This search concerns H3C3S (P2_1/c). We want its minimum direct gap to come to 1.147 eV, within 0.020 eV, by choosing the pressure. Each setting is calculated with rVV10 in VASP. Settings in between cannot be run. The allowed settings are 0, 2, 4 and 6 GPa.

We begin with 6 GPa. This gives 0.872 eV.

The first run was made at an extreme setting. Its result was too low. That leaves only the settings on one side. The next choice is 4 GPa, which gives 0.993 eV.

A linear estimate from the last two runs points to about 1.5 GPa. We take the nearest setting, 2 GPa. The result is 1.142 eV.

The value lies within the tolerance. We stop after three runs.